Which of 14 films with (11-20) faces that contain arsenic has an electron affinity of 4.263 eV, within 0.030 eV? To find out, the electron affinity is calculated with PBE in CP2K 2026.2 for one candidate at a time. The atomic positions and cell shapes had already been relaxed with PBEsol before the present calculations.

We begin from the band gap of the candidates, taken from earlier calculations and given in the table that follows.

```
candidate            crystal structure   film  band gap (eV)
Al3Ga2Sb2As3(11-20)                R3m  4.2 Å           1.53
GaIn4SbAs4(11-20)                  R3m  4.3 Å           1.42
B3BiSbAs(11-20)                   P3m1  7.3 Å           0.30
GaInAsN(11-20)                    P3m1  3.8 Å           1.80
Ga3Sb2As(11-20)                   P3m1  4.2 Å           1.12
Ga5As3P2(11-20)                    R3m  3.9 Å           1.68
Al2Ga2InAs5(11-20)                 R3m  8.1 Å           1.04
Ga5Sb2As2P(11-20)                  R3m  8.2 Å           0.80
Al2AsP(11-20)                     P3m1  7.9 Å           1.79
AlInAsP(11-20)                     R3m  8.2 Å           1.34
Al2SbAs(11-20)                    P3m1  4.2 Å           1.71
Al2BAs3(11-20)                    P3m1  7.6 Å           0.85
Al2InAsP2(11-20)                  P3m1  4.0 Å           2.08
Al3AsN2(11-20)                    P3m1  6.5 Å           0.54
```

Earlier results for films with (11-20) faces that contain arsenic show that those with a larger band gap mostly have a smaller electron affinity. We use this to guide the choice among the candidates.

1. The search opens with Al2Ga2InAs5(11-20), which gives 4.028 eV.
2. This is too low, so the next candidate should have a smaller band gap. We take Al3AsN2(11-20), with a band gap of 0.54 eV, and obtain 3.870 eV.
3. Here the rule of thumb fails, since Al3AsN2(11-20) lies further from the target than before. Other factors besides the band gap play a part, and the search continues. Since the value is too low, we choose B3BiSbAs(11-20), which has a smaller band gap of 0.30 eV. The calculation yields 4.272 eV.

With this value inside the tolerance, the search is complete after three runs, and this crystal is the one sought.